Determination of the biaxial strain in the (001) plane at which Sr2NbVO6 (P4/mmm) reaches a specified volume per atom

At which biaxial strain in the (001) plane does the volume per atom of Sr2NbVO6 (P4/mmm) come to 12.403 Å³, to within 0.020 Å³? Calculations with PBE in VASP are used to answer this. Calculations are available only at the following settings: -2.25, -1.5, -0.75 and 0 %.

At 0 %, the initial calculation yields 12.657 Å³. So far the result is too high. It is known that stretching a crystal usually gives it more volume. The search therefore moves to -0.75 %, which yields 12.525 Å³.

Linear estimation from the two latest results suggests a setting of about -1.44 %. The nearest one available, -1.5 %, returns 12.395 Å³. This is close enough to the target of 12.403 Å³ to satisfy the tolerance. The search therefore ends, having required three runs.

Each of the preceding runs appears below, listed in the order of calculation.

```
strain (%)  volume per atom (Å³)
0                         12.657
-0.75                     12.525
-1.5                      12.395
```